## Screening crystals of space group P2_1 for a target formation energy

Among 14 crystals of space group P2_1, we seek one with a formation energy of −0.49 eV/atom ± 0.10 eV/atom, computing candidates in turn with PBEsol using SIESTA.

From earlier calculations, the candidates have the following volumes per atom:

\begin{tabular}{lr}
\hline
candidate & volume per atom (Å³) \\
\hline
InCo2Sb & 15.382 \\
FeWSn2 & 17.591 \\
SiGeN2O & 12.733 \\
WMoO6 & 13.600 \\
YTaO4 & 11.715 \\
Si3Ge3Sn2 & 24.770 \\
GaFe2P & 11.461 \\
GaRu2P & 13.593 \\
CoPdSi2 & 12.232 \\
InCo2P & 13.633 \\
InCo2As & 14.094 \\
YNbO4 & 11.790 \\
GaOs2P & 14.039 \\
InNiCuSb & 16.986 \\
\hline
\end{tabular}

The choice is guided by earlier results for crystals of space group P2_1: those with a larger volume per atom mostly have a higher formation energy. InCo2P is tried first, with a formation energy of −0.17 eV/atom. The value is too high. SiGeN2O, with a smaller volume per atom (12.733 Å³), gives −1.20 eV/atom. Joining the last two results by a straight line gives a volume per atom of about 13.353 Å³ for the target. GaRu2P, with 13.593 Å³, is nearest and gives −0.46 eV/atom. This crystal is the one sought, and the search ends.